Here the question is which of 14 crystals that contain tungsten reaches a density of states near the Fermi level of 0.27 states/eV per atom, within 0.05 states/eV per atom. We answer it by calculating one candidate after another with WC in Elk. A prior relaxation with PBEsol supplies the crystal structures for these calculations.

The table below lists the mean atomic mass of each candidate, which is already known.

```
candidate             mean atomic mass (u)
WP (zinc blende)                     107.4
WSi2 (I4/mmm)                         80.0
WMoN2 (Pmc2_1)                        77.0
TaW2 (I4/mmm)                        182.9
NbWCN (Pmm2)                          75.7
WSi (CsCl type)                      106.0
Hf2W (Cmmm)                          180.3
WMo (Imma)                           139.9
HfTa2WSi4 (Pm)                       104.6
InW3 (Fm-3m)                         166.6
HfWC2 (R-3m)                          96.6
TiW4 (R-3m)                          156.6
NbWCN (P3m1)                          75.7
HfWSi (half-Heusler)                 130.1
```

Earlier results for crystals that contain tungsten show that those with a higher mean atomic mass mostly have a higher density of states near the Fermi level, and this guides the choice of the next candidate.

First in line is WSi, with a calculated density of states near the Fermi level of 1.09 states/eV per atom. Since the value is too high, the search moves to NbWCN (Pmm2), whose mean atomic mass is lower at 75.7 u. Its result is 0.12 states/eV per atom. The linear estimate from the two latest results points to a mean atomic mass near 80.4 u. The closest remaining candidate is WSi2, at 80.0 u, which yields 0.08 states/eV per atom. The calculation for WSi2 departs from the target instead of approaching it. Other factors besides the mean atomic mass clearly play a part, and the search proceeds. To raise the result, the next candidate is HfWC2, whose mean atomic mass of 96.6 u is higher. It gives 0.28 states/eV per atom. The search therefore ends with this crystal, after four runs.